Target: a volume per atom of 10.420 Å³ ± 0.020 Å³ for ZrTi3N4 (Cmmm), by adjusting the biaxial strain in the (001) plane. Calculations: r2SCAN, VASP. The calculations can be run at -1.6, -0.8, 0, +0.8 and +1.6 % and at no other settings.

We start at 0 % and obtain 10.206 Å³. The current result is too low, and stretching a crystal usually gives it more volume. The search therefore moves to +0.8 % and obtains 10.320 Å³. A straight line through the last two runs reaches the target at about +1.50 %. The nearest available setting is +1.6 %, which gives 10.433 Å³. This is within the tolerance, so the search ends.